Setting biaxial strain in the (001) plane so that Si5Ge3 (Amm2) has the wanted volume per atom

Question: at which biaxial strain in the (001) plane does the volume per atom of Si5Ge3 (Amm2) reach 22.0 Å³, within 0.1 Å³? Answered with Tersoff calculations in LAMMPS. Only the settings 0, +1.5, +3 and +4.5 % are open for runs.

Run 1 at 0 % yields 21.0 Å³. So far the result is too low. Because stretching a crystal usually gives it more volume, the search moves to +1.5 %. The result there is 21.3 Å³. Drawing a straight line through the last two results gives about +5.0 %. +4.5 % is the nearest setting and yields 22.0 Å³. That is near enough to 22.0 Å³, so the search ends after three runs.